# Which biaxial strain in the (001) plane gives Si4Ge3C (P-43m) the wanted volume per atom

The question here is which biaxial strain in the (001) plane brings the volume per atom of Si4Ge3C (P-43m) to 18.244 Å³, within 0.060 Å³. I ran PET-MAD-S 1.6 in UPET 0.3.1 to find it. The available runs cover -3, -1.5, 0, +1.5 and +3 % and nothing in between.

I start at 0 % and get 17.976 Å³. With the value too low, I used what is known from physics: stretching a crystal usually gives it more volume. That pointed me to +3 %, and the run gave 18.570 Å³.

By a linear estimate from the last two runs, the target lies near +1.4 %. I run the closest available setting, +1.5 %, and get 18.276 Å³. With 18.276 Å³ at +1.5 %, the target is met after three runs.